# The elastic constant C44 across crystals of three elements: a search for a set value

This search looks for a crystal with an elastic constant C44 of 126.47 GPa, within 4.00 GPa, among 14 crystals of three elements. Each candidate is calculated separately with PET-OMat-S as implemented in UPET.

For each candidate, the volume per atom from earlier calculations is given in the following table.

```
candidate,structure,volume per atom (Å³)
MgNi4Ge,P-6m2,12.117
Mn4FeNi5,P4/mmm,12.089
Na3AuCl4,I4/mmm,22.702
MnInGe,P4/nmm,17.806
Li5InP,P4/mmm,17.798
In4Sb3As,P-43m,34.754
Nb6AlIn,Pm-3,18.340
Co2NiGe,Heusler,11.358
ScAlO3,cubic perovskite,9.689
Ga4NiIr3,Im-3m,13.979
MgVAs2,P6_3/mmc,18.012
HfTaFe4,P6_3mc,13.481
KPb2Br5,I4/mcm,33.892
Cu3Au3Sn2,P-6m2,17.481
```

For crystals of three elements, earlier results indicate that the elastic constant C44 is mostly lower where the volume per atom is larger. This trend is used to select the next candidate. Li5InP is calculated first. Its elastic constant C44 is 15.89 GPa. Since the value falls short of the target, the search moves to a smaller volume per atom and takes Co2NiGe (11.358 Å³). Its result is 124.05 GPa. This meets the target within the tolerance, and the crystal sought is thus identified.